### Matching a required band gap among crystals that contain germanium

Here the task is to find, among 13 crystals that contain germanium, a crystal with a band gap of 1.081 eV, within 0.090 eV. The band gap is calculated in the unnamed plane-wave code with HSE06, candidate by candidate. The geometries come from an earlier relaxation with rVV10.

The mean atomic mass of each candidate is already known and is listed below.

| candidate | structure | mean atomic mass (u) |
|---|---|---|
| SiGeP2 | P3m1 | 40.7 |
| Ga2GeTe4 | R-3m | 103.2 |
| GeTe | R3m | 100.1 |
| GeSnTeSe | R3m | 99.5 |
| CdGe2Br6 | P-3m1 | 81.9 |
| GeSnS2 | Pmn2_1 | 63.9 |
| GeSnO2 | Pmn2_1 | 55.8 |
| GeSnSe2 | Pmn2_1 | 87.3 |
| Ge3SnTeSe3 | Pm | 87.6 |
| GePbSe2 | R3m | 109.4 |
| GeS | Pnma | 52.3 |
| MgGeO2 | P4/nmm | 32.2 |
| GeSe | NiAs type | 75.8 |

For crystals that contain germanium, previous results indicate that the band gap is mostly smaller where the mean atomic mass is higher. The search uses this to select candidates. GePbSe2 is taken first, with a result of 0.684 eV. This is too low, so a crystal with a lower mean atomic mass comes next: GeTe, with a mean atomic mass of 100.1 u. It gives 0.940 eV. The last two results, joined by a straight line, point to a mean atomic mass of about 95.0 u. The next candidate is GeSnTeSe, whose mean atomic mass of 99.5 u comes closest, and it gives 0.778 eV. With GeSnTeSe, the value moved away from the target instead of toward it. Evidently the mean atomic mass is not the only factor, and the search goes on. To raise the value, a crystal with a lower mean atomic mass is needed. Ge3SnTeSe3, with 87.6 u, gives 1.065 eV. The value matches 1.081 eV within the tolerance, so this is the crystal sought.